Problem: for InN (wurtzite), which pressure brings the lattice parameter c to 5.490 Å within 0.010 Å? Each trial is a PBEsol calculation in Quantum ESPRESSO 7.5. The search is restricted to 0, 5, 10, 15 and 20 GPa, since no other settings can be run.

We begin at 0 GPa and obtain 5.703 Å. So far the result is too high, and pressure usually shortens the lattice parameters. This points to 10 GPa, which gives 5.576 Å. The last two runs, joined by a straight line, meet the target at about 16.8 GPa. At 15 GPa, the nearest setting, the result is 5.521 Å. Drawing a straight line through the last two points puts the target near 17.8 GPa. We run the nearest setting, 20 GPa, and get 5.471 Å. The search ends without a match: 15 GPa and 20 GPa are neighbouring settings whose results bracket 5.490 Å, yet both miss the tolerance. Closest is 20 GPa (5.471 Å). Linear interpolation places 5.490 Å at about 18.1 GPa.